The aim is to find the biaxial strain in the (001) plane at which Sr3HfTiO7 (I4mm) has a strain normal to the plane of 0.7 %, to within 0.1 %. Calculations were carried out with PBEsol in Quantum ESPRESSO. Runs can be carried out at -2.4, -1.2, +1.2 and +2.4 % and at no other settings.

The search begins at -2.4 %, where the result is 1.4 %. The result up to this point is too high. Given that a crystal that is stretched in a plane usually gets thinner across it, the setting -1.2 % is taken next, and it gives 0.7 %. As this lies within the tolerance around the target value, 0.7 %, the search stops here after two runs.